At which biaxial strain in the (110) plane does the density of Ni3Si (Cu3Au type) equal 8.27 g/cm³, within 0.02 g/cm³? The question is answered by PBEsol calculations in the unnamed code. No settings other than -2, -1, 0, +1 and +2 % are accessible to calculation.

Starting at 0 %, the calculation gives 8.18 g/cm³.

At this stage the result was too low. It is known that stretching a crystal usually lowers its density. Accordingly, the search moved to -2 %, where the calculated value was 8.37 g/cm³.

A straight line through the last two runs reaches the target at about -0.9 %. The nearest available setting, -1 %, gives 8.28 g/cm³.

This result lies within the tolerance, and the search ended.